**Worked example: finding the pressure at which BaMoO3 (cubic perovskite) reaches a chosen maximum zone-centre phonon frequency without LO shift**

Here is a search problem. For BaMoO3 (cubic perovskite), at which pressure does the maximum zone-centre phonon frequency without LO shift come to 553 cm⁻¹ within 2 cm⁻¹? The runs use PBE in SIESTA. Keep in mind that results can be obtained for 0, 2, 4 and 6 GPa only, so those are the settings we can check.

We start at 0 GPa. The result is 522 cm⁻¹. We began at one end of the range and got a value below the target. The search can only continue in one direction now. Trying 2 GPa gives 538 cm⁻¹. The last two runs define a straight line that meets the target at around 3.9 GPa. At 4 GPa, the closest setting, we get 554 cm⁻¹. That is close enough to the target of 553 cm⁻¹, and we can stop.